The task is to find, among 9 crystals with the fluorite structure that contain fluorine, a crystal with a minimum direct gap of 9.3 eV within 0.2 eV. We calculate one candidate after another with HSE06@PBE, using GPAW. Before these calculations, we relax the crystal structures with PBEsol. We already know the mean atomic mass of all candidates, as the following table shows.

```
candidate  mean atomic mass (u)
SnF2                      52.24
MgF2                      20.77
HgF2                      79.53
CaF2                      26.02
CdF2                      50.14
BaF2                      58.44
PbF2                      81.73
BeF2                      15.67
SrF2                      41.87
```

Earlier results show a trend for crystals with the fluorite structure that contain fluorine. When their mean atomic mass is higher, their minimum direct gap is mostly smaller, so I let this guide the choice.

The search opens with HgF2, which gives 3.0 eV. Because the result is too low, we move to a lower mean atomic mass and choose MgF2 (20.77 u). Its result is 9.3 eV. The result falls within the tolerance, so this is the crystal the search is after.